Searching crystals of space group Fm-3m that contain oxygen for the desired lattice parameter a

Among 11 crystals of space group Fm-3m that contain oxygen, the one with a lattice parameter a of 8.0458 Å, within 0.0100 Å, was sought by calculating one candidate after another with MACE-MPA-0 in MACE. Each candidate's mean atomic mass, available before the search, appears in the table below.

| candidate | mean atomic mass (u) |
|---|---|
| Ba2ZnSO6 | 46.81 |
| BaSrTi2O6 | 41.67 |
| Ba2ZnWO6 | 61.99 |
| Ba2ScRuO6 | 51.67 |
| Ba2ZnMoO6 | 53.20 |
| Sr2MgBiO6 | 50.45 |
| HfTiSn2O6 | 55.98 |
| K2TaSbO6 | 47.69 |
| Sr2RuBiO6 | 58.13 |
| La2ZrZnO6 | 53.04 |
| HfTiGe2O6 | 46.76 |

Since earlier results for crystals of space group Fm-3m that contain oxygen mostly pair a higher mean atomic mass with a larger lattice parameter a, candidates were chosen with this in mind.

1. The first candidate is HfTiGe2O6, whose lattice parameter a comes out as 7.9939 Å.
2. Since the result lies below the target, the next candidate has a higher mean atomic mass. It is Ba2ZnSO6, at 46.81 u, and it gives 7.9409 Å.
3. Contrary to the rule of thumb, Ba2ZnSO6 takes the value further from the target, which shows that the mean atomic mass does not decide everything, and the search continues. To raise the value, the search moves to a higher mean atomic mass and takes Sr2MgBiO6 (50.45 u), which gives 8.3155 Å.
4. A linear estimate based on the last two results suggests a mean atomic mass of about 47.83 u. The nearest remaining candidate is K2TaSbO6, at 47.69 u, with a result of 8.0495 Å.

That matches 8.0458 Å within the tolerance, so this crystal is the one being looked for.